### Adjusting biaxial strain in the (0001) plane to reach a target volume per atom in NaCrS2 (R-3m)

Goal: find the biaxial strain in the (0001) plane at which the volume per atom of NaCrS2 (R-3m) equals 17.53 Å³ to within 0.04 Å³. Method: MACE-MPA-0 calculations in MACE. For this question, the set of allowed settings is fixed: -3, -2, -1 and 0 %.

Run 1 is at 0 % and gives 18.24 Å³. The next run uses -2 % and gives 17.76 Å³. This choice follows from two facts: the value so far is too high, and stretching a crystal usually gives it more volume.

A linear estimate from the last two runs puts the target near -3.0 %. We use the closest available setting, -3 %. It gives 17.51 Å³. No further runs are needed, because this value is within the tolerance. In total, the search took three runs.